### A search over strain along [100] under uniaxial stress for a target static permittivity in Hf2GeSnO8 (Immm)

This protocol describes a search for the strain along [100] under uniaxial stress at which the static permittivity of Hf2GeSnO8 (Immm) equals 18.61 within 0.03. All runs use PBEsol in VASP. Keep in mind that calculations are possible at -2.4, -1.2, 0, +1.2 and +2.4 % and at no other settings.

The first run, at 0 %, gives 18.80. This is too high, and one point alone does not tell us which way to move. The second run, at +1.2 %, gives 19.14. Drawing a straight line through the last two results, we expect the target near -0.7 %. The closest setting we can use is -1.2 %. It gives 18.60. The target is reached within the tolerance after three runs, and the search is complete.

The following table summarises the runs in the sequence in which they were performed.

| strain (%) | static relative permittivity |
|---|---|
| 0 | 18.80 |
| 1.2 | 19.14 |
| -1.2 | 18.60 |